We search 9 crystals of space group R-3m for one with a refractive index of 1.793 (to within 0.030), calculating candidates one by one with PBE in Quantum ESPRESSO. From earlier calculations, the candidates have the following values of band gap.

| candidate | band gap (eV) |
|---|---|
| MgGeN2 | 2.26 |
| LiHF2 | 8.04 |
| MgSiN2 | 4.18 |
| NaLaO2 | 1.98 |
| KLi6BiO6 | 1.54 |
| Li4SeS | 3.00 |
| MgCN2 | 3.76 |
| NaScF4 | 6.16 |
| Na2HCl | 3.96 |

Since earlier results for crystals of space group R-3m mostly pair a larger band gap with a lower refractive index, we choose candidates accordingly. We start with Na2HCl, which gives 1.664. The result is below the target. Next is Li4SeS, with a smaller band gap of 3.00 eV, giving 2.030. By a linear estimate the target lies at a band gap of about 3.62 eV. MgCN2 (3.76 eV) is the nearest candidate left and gives 1.834. After three runs, the search ends without a match. The results so far, together with the rule guiding the search, place the wanted band gap between 3.76 eV and 3.96 eV, but none of the untried candidates falls in that range. The closest result was that of MgCN2, at 1.834.